Selecting from crystals of space group R-3m by minimum direct gap

Sought is the one among 14 crystals of space group R-3m whose minimum direct gap equals 1.37 eV within 0.06 eV. Each candidate is calculated in turn with r2SCAN using the unnamed code.

The mean atomic mass, already known, is listed for each candidate below.

\begin{tabular}{lr}
\hline
candidate & mean atomic mass (u) \\
\hline
AlIn3N4 & 53 \\
InAgO2 & 64 \\
GaP & 50 \\
Sc3In2N5 & 43 \\
Mg3ZnGe2O8 & 29 \\
MgHfN2 & 58 \\
CaZnO2 & 34 \\
NaBiO2 & 66 \\
LiScS2 & 29 \\
SiGe5N8 & 36 \\
MgZn3O4 & 36 \\
ScTlSe2 & 102 \\
LiRhO2 & 35 \\
Ge5SnN8 & 42 \\
\hline
\end{tabular}

For crystals of space group R-3m, earlier results point to a trend: a higher mean atomic mass mostly comes with a smaller minimum direct gap. The choice of candidates follows it. A first calculation, for Mg3ZnGe2O8, yields a minimum direct gap of 3.18 eV. This is too high, so a crystal with a higher mean atomic mass comes next: ScTlSe2, whose mean atomic mass is 102 u. It gives 1.41 eV. Since the result falls within the tolerance of the target, this crystal is the answer and the search ends.